Determination of the thickness of a film with (100) faces that yields a prescribed ionisation energy in SiO2 (rutile)

At which thickness of a film with (100) faces does the ionisation energy of SiO2 (rutile) come to 9.946 eV, within 0.008 eV? This is determined below with HSE06@PBE in GPAW 26.7.0. The geometries used here had been obtained beforehand by relaxation with PBEsol. The settings considered here are restricted to 6.3, 10.5, 14.7 and 18.9 Å.

Starting at 18.9 Å, the calculation gives 9.919 eV. The first calculation used the setting at one end of the range and gave a value below the target. The search was accordingly restricted to the remaining side, where 10.5 Å yielded 9.998 eV.

The results at 10.5 Å and 18.9 Å enclose the target. A run at 14.7 Å, between the two, gives 9.941 eV. With this value, the target of 9.946 eV is met within the tolerance, so the search was ended after three runs.